**Target longitudinal speed of sound of Si5Ge3 (Amm2): scan over share of Ge replaced by Sn**

This search looked for the share of Ge replaced by Sn at which Si5Ge3 (Amm2) had a longitudinal speed of sound of 6.5 km/s, within 0.1 km/s. All runs used r2SCAN in VASP 6.6.1. Runs were limited to 0, 33.3, 66.7 and 100 %, and the answer was sought among these settings only.

The search began with a run at 100 % and a result of 5.6 km/s.
The opening run sat at one end of the range of settings, and its result was too low. That left settings on one side only, and the run at 33.3 % that followed gave 6.5 km/s.
This was within the tolerance, and the search ended there.